Among 13 crystals that contain cobalt, one was sought whose density of states near the Fermi level came to 0.18 states/eV per atom, to within 0.03 states/eV per atom. The candidates were calculated one by one with r2SCAN, using VASP 6.6.1.

The mean nearest-neighbour distance of each candidate was known from earlier calculations and is listed in the following table.

```
candidate,mean nearest-neighbour distance (Å)
CoCuAgSn (Pmmm),2.6452
Al4CoCuPt2 (Cmmm),2.5251
Al4Co2Pt (Cm),2.4830
YCo2 (cubic Laves),2.6809
Co2Ni (Cm),2.4535
Co3Si (P6_3/mmc),2.4106
CoNiPtSi6 (Imm2),2.3254
CoNi2Cu2 (R3m),2.4689
CoNiMoSi6 (Imm2),2.3292
CoPdSi (P6_3/mmc),2.4105
CoPdAsP (Pmm2),2.3497
CoHS2 (Cmcm),1.9347
CoPdRuSi6 (Imm2),2.3258
```

Earlier results for crystals that contain cobalt had shown that those with a larger mean nearest-neighbour distance mostly had a higher density of states near the Fermi level, and this guided the choice.

For YCo2, the first candidate, the density of states near the Fermi level was 0.96 states/eV per atom.

As the value was above the target, CoNiPtSi6 was calculated next, having a smaller mean nearest-neighbour distance, 2.3254 Å. It gave 0.14 states/eV per atom.

By a linear estimate through the last two results, the target lay at a mean nearest-neighbour distance of about 2.3427 Å. Of those not yet calculated, CoPdAsP, at 2.3497 Å, came closest. It gave 0.46 states/eV per atom.

Too high a value led to CoPdRuSi6, whose mean nearest-neighbour distance of 2.3258 Å was smaller. The calculation gave 0.18 states/eV per atom.

This crystal was therefore the one sought, and the search ended after four runs.